Strain normal to the plane of NbMoS4 (P-3m1) as a function of biaxial strain in the (0001) plane

The aim is to find the biaxial strain in the (0001) plane at which NbMoS4 (P-3m1) has a strain normal to the plane of -0.26 %, within 0.05 %. Method: PBE+D3(BJ) in VASP 6.6.1. Calculations can be done at -1.6, -0.8, +0.8 and +1.6 % and at no other setting.

Starting at -1.6 % gives 0.49 %.

The value so far is too high. Since a crystal that is stretched in a plane usually gets thinner across it, the next setting is +0.8 %. It gives -0.23 %. Close enough to the target. Search finished after two runs.